Screening crystals of space group P3_121 for a target band gap

The question is which of 9 crystals of space group P3_121 has a band gap of 3.434 eV, within 0.200 eV. I calculate the band gap with LDA in GPAW 26.7.0, one candidate at a time. The geometries are those relaxed with PBEsol, a separate step with another method. For each candidate, the mean atomic mass is already known. The table gives it.

```
candidate  mean atomic mass (u)
Te                       127.60
Se                        78.97
BeCl2                     26.64
B2O3                      13.92
GeO2                      34.88
Al2O3                     20.39
BeF2                      15.67
SrLi2SiO4                 24.20
HgS                      116.33
```

Earlier results for crystals of space group P3_121 show that those with a higher mean atomic mass mostly have a smaller band gap, and I use that to guide the choice. My first calculation is for B2O3 and gives 6.250 eV. Too high, so I move to a higher mean atomic mass. GeO2 has 34.88 u and comes out at 3.310 eV. That is within the tolerance, so this is the crystal the search was for.